The task: among 10 crystals of space group I4mm, find one with a maximum zone-centre phonon frequency without LO shift of 387 cm⁻¹, within 20 cm⁻¹. Each candidate takes a PBEsol calculation in SIESTA, run one after another. Each candidate's volume per atom is known from earlier calculations and is shown below.

```
candidate  volume per atom (Å³)
In2AuSn2                 24.140
LaAlPbO4                 12.892
LaAl3Pt                  20.114
WSiGe                    14.256
YScInN3                  12.898
LaAl3Cu                  19.261
SrLaAlO4                 12.590
Nb3RuCN2                 11.623
BaPtSi3                  19.361
In2PdSn2                 23.032
```

Earlier results show a rule for crystals of space group I4mm: if the volume per atom is larger, the maximum zone-centre phonon frequency without LO shift is mostly lower. The choice follows this rule.

1. Candidate one is In2AuSn2, and its maximum zone-centre phonon frequency without LO shift is 123 cm⁻¹.
2. Since the value is too low, the next candidate has a smaller volume per atom: LaAl3Cu with 19.261 Å³, giving 346 cm⁻¹.
3. This lies below the target. A crystal with a smaller volume per atom comes next, namely WSiGe (14.256 Å³), and the result is 373 cm⁻¹.

That is close enough to the target of 387 cm⁻¹, so this crystal is the answer.